The aim is to find the biaxial strain in the (0001) plane at which the band gap of WS2 (P6_3/mmc) reaches 0.881 eV, within 0.005 eV. This is determined by calculations with PBE+D3(BJ) in VASP 6.6.1. The set of admissible settings is restricted to 0, +1.5, +3 and +4.5 %.

Starting at 0 %, the value obtained is 0.895 eV. With the first run placed at the limit of the range and its value above the target, the choice of direction is fixed. The workflow proceeds to +3 %, for which the result is 0.668 eV.

The target is enclosed by the runs at 0 % and +3 %. A calculation at +1.5 %, which lies between them, gives 0.882 eV. The deviation from 0.881 eV is within the tolerance. The search is therefore complete after three runs.